For SiC (P3m1), I look for the biaxial strain in the (11-20) plane at which the volume per atom comes to 10.007 Å³, within 0.040 Å³, using HSE06 in the unnamed plane-wave code. Keep in mind that the setup allows -1.5, 0, +1.5 and +3 % and nothing else.

The first result, at 0 %, is 10.281 Å³.
The value so far is too high. Since stretching a crystal usually gives it more volume, I move to -1.5 %, which gives 10.027 Å³.
That is within the tolerance, and the search stops here.